Selecting a crystal from the films that contain selenium by its ionisation energy

Calculations with VASP at the PBE+D3(BJ) level were carried out candidate by candidate to find which of 13 films that contain selenium has an ionisation energy of 5.77 eV within 0.04 eV. The geometries were taken from earlier relaxations performed with PBE.

From earlier calculations, the band gap is available for all candidates. These values are listed below.

| candidate | crystal structure | film | band gap (eV) |
|---|---|---|---|
| Cd2SeS(11-20) | P3m1 | 6.4 Å | 1.834 |
| ZnIn2Se4(101) | I-42m | 5.2 Å | 1.378 |
| AlAgSeS(010) | Cc | 4.2 Å | 2.718 |
| InAgSe2(110) | I-42d | 4.4 Å | 1.812 |
| ZnHgTeSe(11-20) | R3m | 8.8 Å | 1.046 |
| HgSe(110) | zinc blende | 8.9 Å | 0.587 |
| ZnHgSeS(11-20) | P3m1 | 4.1 Å | 2.042 |
| SnSeS(110) | Imma | 10.8 Å | 0.554 |
| ZnHgSe2(11-20) | R3m | 8.5 Å | 1.030 |
| Cd2TeSe(11-20) | P3m1 | 9.1 Å | 1.484 |
| KAg3Se2(110) | C2/m | 12.7 Å | 1.510 |
| CdSe(110) | zinc blende | 8.8 Å | 1.348 |
| Zn5Se3S2(100) | I-4m2 | 8.0 Å | 1.973 |

The choice among the candidates is guided by earlier results for films that contain selenium, in which a larger band gap mostly came with a higher ionisation energy.

The search starts with KAg3Se2(110), which yields an ionisation energy of 4.79 eV.

Since the result falls short of the target, we moved to a larger band gap and calculated ZnHgSeS(11-20) (2.042 eV), obtaining 5.98 eV.

On a linear estimate from the two most recent results, the target corresponds to a band gap near 1.948 eV. The closest remaining candidate is Zn5Se3S2(100), at 1.973 eV. Its result is 5.79 eV.

The search therefore ends with this crystal, which is the one that was sought.